Aim: find the strain along [100] under uniaxial stress at which Pb6Te2SeS3 (C2/m) has a transverse strain of 0.590 %, within 0.060 %, using PET-OMAD-S in UPET. Runs are possible only at -1.6, -0.8, +0.8 and +1.6 %.

At +0.8 %, the first run gives −0.320 %.

The value so far is too low. Since a crystal that is stretched in one direction usually shrinks across it, the next run uses −1.6 %, which gives 0.622 %. That meets the target: at −1.6 %, the result is 0.622 %, after two runs.